The aim was to find the thickness of a film with (10-10) faces for which ZnSe (wurtzite) has an electron affinity of 3.468 eV, to a tolerance of 0.030 eV. Calculations were carried out with HSEsol in VASP 6.6.1. The structures were not relaxed in this step but had already been optimised with PBEsol. Runs are available at 3.4, 6.9, 10.3 and 13.8 Å and at no other settings.

An initial calculation at 10.3 Å returned 3.568 eV.
As this exceeds the target and the direction of change was not yet known, we performed a further calculation at 3.4 Å, which yielded 3.030 eV.
With the target bracketed by the runs at 3.4 Å and 10.3 Å, the next point was taken at 6.9 Å, giving 3.451 eV.
With this value inside the tolerance, the search was concluded.